# The thickness of a film with (11-20) faces that gives MgBe2As2 (P-3m1) a chosen band gap

The target is a band gap of 1.77 eV for MgBe2As2 (P-3m1), within 0.06 eV. The setting to vary is thickness of a film with (11-20) faces. Each run uses PBEsol in the unnamed plane-wave code. The settings at which a calculation may be performed are restricted to 3.8, 7.5, 11.3 and 15.1 Å.

The search begins at 7.5 Å. There the value is 1.06 eV. The value is too low. With one run, the direction is open. A second run at 3.8 Å yields 1.76 eV. The value is close enough to the target. No further runs are needed.